Finding the biaxial strain in the (010) plane that gives Al2GaInO6 (Cm) a target band gap

We run CP2K 2026.2 with PBE at several values of the biaxial strain in the (010) plane until the band gap of Al2GaInO6 (Cm) lies within 0.030 eV of 2.228 eV. The structures come from a prior relaxation with PBEsol. Runs are possible only at 0, +1.5, +3 and +4.5 %, and the search therefore stays within this set.

We begin with a run at 0 %. It gives 2.747 eV. With the first setting at the edge of the range and its value too high, the search has only one direction to go. It proceeds to +3 %, which gives 2.400 eV.

A straight line through the two latest runs points to about +4.5 %. The closest available setting, +4.5 %, returns 2.220 eV. The result meets the target of 2.228 eV within the tolerance, so the search stops here.